**A target volume per atom among crystals of space group I-4m2**

We are looking for a crystal among 8 crystals of space group I-4m2 whose volume per atom is 13.194 Å³ to within 0.500 Å³. The volume per atom is calculated for one candidate after another, using r2SCAN in VASP.

The table below gives the known mean atomic mass of each candidate.

| candidate | mean atomic mass (u) |
|---|---|
| Nb3Au2H | 112.28 |
| GeSb2Te4 | 118.08 |
| InSb | 118.29 |
| ZrH | 46.12 |
| InP | 72.90 |
| InAs | 94.87 |
| GaP | 50.35 |
| GaAs | 72.32 |

To choose among the candidates, we relied on a trend seen in earlier results for crystals of space group I-4m2: a higher mean atomic mass mostly goes with a larger volume per atom.

1. First we calculate GeSb2Te4, which gives 31.838 Å³.
2. That lies above the target, so we move to ZrH, which has a lower mean atomic mass of 46.12 u. The calculation gives 13.438 Å³.

This crystal fulfils the target of 13.194 Å³. It is the one we were looking for, found after two runs.